### Minimum direct gap of BN (zinc blende) as a function of strain along [001] under uniaxial stress

We look for the strain along [001] under uniaxial stress at which BN (zinc blende) has a minimum direct gap of 10.41 eV, within 0.02 eV. The runs use HSE06 in the unnamed plane-wave code. The set of settings for which results can be obtained is limited to 0, +1.2, +2.4 and +3.6 %.

Starting at 0 % gives 10.65 eV. The first run, made at the end of the available range, gave too high a value. This leaves the settings on one side only. Of these, +2.4 % is next, and it yields 10.40 eV. The result lies within the tolerance, and the search stops here, after two runs.